# Biaxial strain in its plane as a control parameter for the mean nearest-neighbour distance of BiSbTeSe2 (single layer)

The biaxial strain in its plane at which the mean nearest-neighbour distance of BiSbTeSe2 (single layer) reaches 2.875 Å, within 0.002 Å, was determined from PBEsol calculations performed with GPAW 26.7.0. The available settings are restricted to -2, -1, 0, +1 and +2 %.

The first calculation, performed at -2 %, yielded 2.866 Å.

The value obtained so far was too low. Since stretching a crystal usually moves its atoms apart, the search moved to -1 %, which gave 2.874 Å.

This is within the tolerance, and the search was therefore ended.